The task is to find a crystal with an elastic constant C33 of 74 GPa, within 8 GPa, among 10 crystals of space group R3m. Calculations run one by one with PET-OMat-S in UPET 0.3.1.

For each candidate, the mean nearest-neighbour distance is already known from earlier calculations. The values are:

| candidate | mean nearest-neighbour distance (Å) |
|---|---|
| NbSn2B | 2.52 |
| CaMgFe4O8 | 2.01 |
| GdYPt2Sn2 | 2.88 |
| TiMoN | 2.09 |
| LiInTe2 | 2.76 |
| CoNiRu2Si8 | 2.37 |
| MgZnIN | 2.41 |
| Al5SbAs3P | 2.47 |
| AlBP2 | 2.09 |
| MgRuAs2 | 2.41 |

The search relies on earlier results for crystals of space group R3m. In these, the elastic constant C33 is mostly lower where the mean nearest-neighbour distance is larger.

First: LiInTe2. Result: 25 GPa.

The value is too low, so the search moves to a smaller mean nearest-neighbour distance. NbSn2B has 2.52 Å, and its result is 73 GPa.

This is the crystal the search was for. The search ends.